I ask at which biaxial strain in the (10-10) plane the strain normal to the plane of Ta3AlC2 (P6_3/mmc) reaches -0.79 %, within 0.08 %, and answer this with PBEsol calculations in VASP. I could only run calculations at -1.5, -0.75, +0.75 and +1.5 %, so the answer is restricted to these settings.

I begin at +0.75 %, where I find -0.40 %.

At this point my result was too high. It is known that a crystal that is stretched in a plane usually gets thinner across it, so the next setting I chose was +1.5 %, and it yielded -0.78 %.

This is close enough to -0.79 % to meet the tolerance, and I stopped there.